Locating the pressure that yields a desired change in volume per atom for Al4CuRh (P4/mmm)

This section locates the pressure at which the calculated change in volume per atom of Al4CuRh (P4/mmm) equals −6.84 %, within 0.30 %. All runs use PBEsol in Quantum ESPRESSO 7.5. No setting other than 3, 6, 9 and 12 GPa can be sampled.

We start at 6 GPa and obtain −4.75 %. With the result above the target and only one point available, a run at 12 GPa tests the direction. It returns −8.46 %. Drawing a straight line through the last two results points to about 9.4 GPa. The run at 9 GPa, closest to this, gives −6.70 %. This value falls inside the tolerance, which concludes the search.

Below, the runs appear in the order in which they were made.

\begin{tabular}{lr}
\hline
pressure (GPa) & change in volume (\%) \\
\hline
6 & -4.75 \\
12 & -8.46 \\
9 & -6.70 \\
\hline
\end{tabular}